# Matching a target longitudinal speed of sound among crystals of four elements

To identify which of 13 crystals of four elements has a longitudinal speed of sound of 4.807 km/s within 0.200 km/s, we calculate the candidates one at a time with PET-OMat-S in UPET. The table collects the mean atomic mass of the candidates, which we know before starting.

| candidate | structure | mean atomic mass (u) |
|---|---|---|
| RbNdMgHg | F-43m | 113.65 |
| Mg2Hg2Te3S | Pmm2 | 108.08 |
| TiNbAl2Ru4 | R-3m | 74.88 |
| HfTi2C2N | I4mm | 52.04 |
| TbCoAgB2 | I-4m2 | 69.47 |
| TaAl2SbO8 | Cm | 40.39 |
| YSc3InN5 | Cmmm | 40.86 |
| Zr2HfVN4 | Pmm2 | 58.49 |
| Al4In2P5N | Cm | 42.20 |
| PdPt3Si2Ge2 | Pm | 111.64 |
| AlGaSbP | Pmm2 | 62.36 |
| MnFeNiPt | P4mm | 91.14 |
| MgCdHgO3 | Cmc2_1 | 64.22 |

Among crystals of four elements, a higher mean atomic mass mostly goes with a lower longitudinal speed of sound in earlier results. We use this trend to choose the next candidate.

For Zr2HfVN4, the first candidate, we obtain a longitudinal speed of sound of 6.772 km/s. This is too high, so we turn to a crystal with a higher mean atomic mass: MnFeNiPt, with 91.14 u, gives 4.914 km/s. This crystal meets the requirement, and no further candidates need checking.